**The pressure required for a chosen lattice parameter c in Ta3W2C5 (I4/mmm)**

Our task is to locate the pressure that brings the lattice parameter c of Ta3W2C5 (I4/mmm) to 22.04 Å, within 0.01 Å, by means of PET-OMAD-S calculations in UPET. The search is restricted to the settings at which runs can be performed, namely 0, 2, 4 and 6 GPa.

We begin at 0 GPa, which yields 22.09 Å. Because pressure usually shortens the lattice parameters, a result that is too high tells us on which side of the current setting to look. The next run uses 4 GPa and yields 21.99 Å. A linear estimate from the last two results places the target near 2.0 GPa. We therefore run at 2 GPa, the nearest setting available, and obtain 22.04 Å. This value is close enough to 22.04 Å, and the search is complete after three runs.